The task is to find the pressure that brings the lattice parameter a of In7Cu2Ag2Au (P2) to 5.184 Å within 0.006 Å. I use PET-OMAD-S in UPET 0.3.1 for each run. The settings available to me are 0, 2, 4 and 6 GPa, and nothing in between.

A first run at 0 GPa yields 5.314 Å. With the value too high, I use the fact that pressure usually shortens the lattice parameters and pick 4 GPa next. This gives 5.217 Å. A straight line through the last two runs reaches the target at about 5.4 GPa. The nearest available setting is 6 GPa, which gives 5.185 Å. This satisfies the tolerance, so no further run is needed.